## A target transverse speed of sound among crystals that contain rubidium

The aim of this search is to find which of 11 crystals that contain rubidium has a transverse speed of sound of 1.250 km/s, within 0.020 km/s. The transverse speed of sound is calculated with PET-MAD-S 1.6 in UPET for one candidate at a time. Earlier calculations give the mean nearest-neighbour distance for each candidate, as shown in the following table.

| candidate | structure | mean nearest-neighbour distance (Å) |
|---|---|---|
| Rb2Na2Se3S3 | Cm | 2.61 |
| Rb2K2Se3S3 | Cm | 2.67 |
| RbHgCl3 | cubic perovskite | 2.86 |
| CsRb3Au4 | Im-3m | 3.57 |
| CsRbF2 | P4/mmm | 2.92 |
| RbKSr2Cl6 | Cmmm | 2.96 |
| RbAgS | P4/nmm | 2.93 |
| CsRb2KZr2F12 | P3m1 | 2.21 |
| CsRbBr2 | R-3m | 3.53 |
| Rb3KZnP2 | R3m | 2.88 |
| Rb4ZnP2 | R-3m | 2.92 |

Earlier results suggest a useful rule for crystals that contain rubidium: where the mean nearest-neighbour distance is larger, the transverse speed of sound is mostly lower. The search followed this rule in choosing candidates. As a starting point, Rb3KZnP2 is calculated, giving a transverse speed of sound of 1.591 km/s. Since the result lies above the target, the next candidate should have a larger mean nearest-neighbour distance. This is CsRbBr2, with 3.53 Å, and its calculation gives 1.358 km/s. The value exceeds the target, and the search therefore moves to a larger mean nearest-neighbour distance. For CsRb3Au4, with a mean nearest-neighbour distance of 3.57 Å, the result is 1.082 km/s. At this point the search comes to an end without a match. Taken together, the results so far and the rule that guided the search place the wanted crystal at a mean nearest-neighbour distance between 3.53 Å and 3.57 Å, yet none of the candidates not yet tried falls in that interval. The closest result was that of CsRbBr2, at 1.358 km/s.